For SiC2 (P-3m1), the biaxial strain in the (0001) plane required to bring the strain normal to the plane to 0.220 %, within 0.020 %, was established by a series of optB86b-vdW calculations with VASP. Runs can be performed only at the settings -1, -0.5, +0.5 and +1 %, and no intermediate values are accessible.

The search was started at +0.5 %, where −0.103 % was found. The value obtained so far was too low. Since a crystal that is stretched in a plane usually gets thinner across it, the search moved to −1 %, which gave 0.211 %. Agreement within the tolerance was thereby reached after two runs, and the search was ended.